To find the biaxial strain in the (111) plane at which Al3GaP4 (P-43m) has a density of 2.691 g/cm³ (within 0.007 g/cm³), I ran PET-OMat-S calculations in UPET 0.3.1. Calculations can only be done at -1.6, -0.8, 0, +0.8 and +1.6 %.

A first calculation at 0 % returns 2.729 g/cm³. So far the value is too high. The next setting follows from the fact that stretching a crystal usually lowers its density, which points to +1.6 %. Its result is 2.663 g/cm³.

Drawing a straight line through the last two results gives roughly +0.92 %. The next run is at +0.8 %, the nearest available setting, and gives 2.696 g/cm³. This is close enough to 2.691 g/cm³, and the search ends after three runs.